To find the pressure at which the lattice parameter a of In2SbP (R3m) comes to 4.3321 Å within 0.0100 Å, we ran PBE calculations in Quantum ESPRESSO. The possible settings were 0, 2, 4, 6 and 8 GPa, and runs were restricted to these.

We started at 0 GPa, which gave 4.4448 Å.

Because pressure usually shortens the lattice parameters and the last result was too high, the next setting followed directly: 4 GPa. Its run gave 4.3312 Å. It lay within the tolerance, and the search stopped there.